Selecting among crystals of space group Cm by mean nearest-neighbour distance

This section looks for one among 9 crystals of space group Cm with a mean nearest-neighbour distance of 2.66 Å, within 0.02 Å. Candidates are calculated one at a time with PBE in the unnamed code.

For each candidate, the known mean atomic mass is listed below.

| candidate | mean atomic mass (u) |
|---|---|
| MgCd3O4 | 53 |
| HfTa3Nb2N6 | 83 |
| Cd4Hg2Se5S | 106 |
| AlIn5As6 | 88 |
| Al3FeCo | 39 |
| MgZnO2 | 30 |
| Al6As5P | 47 |
| Al3In3Bi3AsP2 | 99 |
| Na4SiGeS4O2 | 29 |

Among crystals of space group Cm, the mean atomic mass and the mean nearest-neighbour distance mostly rise together. So a higher mean atomic mass points to a larger mean nearest-neighbour distance. This guides the next choice.

The search starts with MgCd3O4. It gives 2.11 Å.

This is too low. So the next candidate should have a higher mean atomic mass. It is Cd4Hg2Se5S, with a mean atomic mass of 106 u. It gives 2.65 Å.

The value is close enough to 2.66 Å. This crystal is therefore the answer.